Which biaxial strain in the (001) plane gives Sc2InN3 (Immm) a minimum direct gap of 1.46 eV, within 0.02 eV? Runs with LDA in Quantum ESPRESSO 7.5 settle the question. The geometries used here had been relaxed with PBEsol. Calculations are available only at the following settings: -2.4, -1.2, 0, +1.2 and +2.4 %.

Starting at 0 %, the value comes out as 1.56 eV. This is too high, and one run does not show which way to go. A second run at +1.2 % gives 1.64 eV.

By a linear estimate, the target lies at about -1.5 %. The next run uses the nearest available setting, -1.2 %, and gives 1.46 eV. The value falls inside the tolerance around the target, 1.46 eV, and the search ends.